Comparing crystals of four elements against a target formation energy

Among 11 crystals of four elements, we look for one with a formation energy of -1.032 eV/atom, within 0.100 eV/atom, calculating each candidate separately with r2SCAN in the unnamed plane-wave code.

The mean nearest-neighbour distance of each candidate is known from earlier calculations and is listed below.

| candidate | mean nearest-neighbour distance (Å) |
|---|---|
| Hf2TiNbO8 (C2/m) | 2.01 |
| CaCoNiSn2 (I-4m2) | 2.68 |
| Li2NbSbO6 (P4/m) | 2.04 |
| Hf2NbMoN4 (I-4m2) | 2.20 |
| AlIn3Sb3N (P3m1) | 2.54 |
| Mg2Cd2Te3Se (Pmmm) | 2.90 |
| Ba2ScSbO6 (P4/mmm) | 2.18 |
| Mg2Zr3TiO10 (Cm) | 1.98 |
| Ti2AlNi2P (R3m) | 2.38 |
| ZrTi2VN2 (Amm2) | 2.06 |
| Ba2CaTi3O9 (Cmmm) | 2.12 |

Within crystals of four elements, those with a larger mean nearest-neighbour distance have mostly shown a higher formation energy in earlier results, and this guides the search. First in line is Hf2TiNbO8, with a calculated value of -3.375 eV/atom. Too low. A larger mean nearest-neighbour distance should help, so AlIn3Sb3N (2.54 Å) comes next and yields 0.061 eV/atom. A linear estimate based on the last two results points to a mean nearest-neighbour distance of about 2.37 Å, and Ti2AlNi2P, the nearest remaining candidate at 2.38 Å, yields -0.750 eV/atom. Since the value is too high, we turn to Hf2NbMoN4, with a smaller mean nearest-neighbour distance of 2.20 Å. The result is -1.279 eV/atom. The search ends here without a match. From the results so far and the rule that guided the search, the wanted crystal should have a mean nearest-neighbour distance between 2.20 Å and 2.38 Å, but none of the untried candidates falls in that range. The closest result came from Hf2NbMoN4, at -1.279 eV/atom.